Problem: find one of 14 crystals that contain niobium with a maximum zone-centre phonon frequency without LO shift of 633 cm⁻¹, allowing 20 cm⁻¹. Calculations use PET-OMat-S in UPET, one candidate at a time. The table lists the mean nearest-neighbour distance of every candidate, taken from earlier calculations.

```
candidate    structure  mean nearest-neighbour distance (Å)
NbWMo2            C2/m                               2.7678
NbCo4Ni3Si4         Pm                               2.3403
Ta2Nb2C3        I4/mmm                               2.1841
NbCu           WC type                               2.7818
TaNbAlMo3         Cmm2                               2.7354
ZrNb4N5           R-3m                               2.2320
Nb6CN5            P2/m                               2.1952
NbMoO5            I4mm                               1.9015
NbSi2Ge2C         Imm2                               2.1816
Nb7MoN8           Pmm2                               2.2072
Hf2TiNbO8         Cmm2                               2.0387
Nb3W3C5             Cm                               2.1122
NbWSi            P-62m                               2.5804
ZrNbNi2             Pm                               2.5993
```

The choice is guided by a trend seen in earlier results for crystals that contain niobium: a larger mean nearest-neighbour distance mostly comes with a lower maximum zone-centre phonon frequency without LO shift.

1. Start with Nb6CN5. The result is 696 cm⁻¹.
2. The value exceeds the target, so the choice moves to a larger mean nearest-neighbour distance. ZrNb4N5 (2.2320 Å) gives 509 cm⁻¹.
3. The result falls short of the target. We therefore choose Nb7MoN8, whose mean nearest-neighbour distance is smaller (2.2072 Å), and obtain 640 cm⁻¹.

The search therefore ends with this crystal.